Setting the uniaxial stress of Mo2TeSeS2 (P3m1) by varying the strain along [0001] under uniaxial stress

At what strain along [0001] under uniaxial stress does the uniaxial stress of Mo2TeSeS2 (P3m1) reach 1.1 GPa, to within 0.1 GPa? We answer this with PBE+D3(BJ) calculations in VASP. Since calculations could be done at -2, -1, +1 and +2 % only, the question must be answered among these values.

A first calculation at +1 % yields 0.6 GPa. The value so far is too low. Since more stretching needs more tensile stress, the next setting to try is +2 %, which gives 1.1 GPa. We have thus reached 1.1 GPa within the tolerance, and the search finishes here.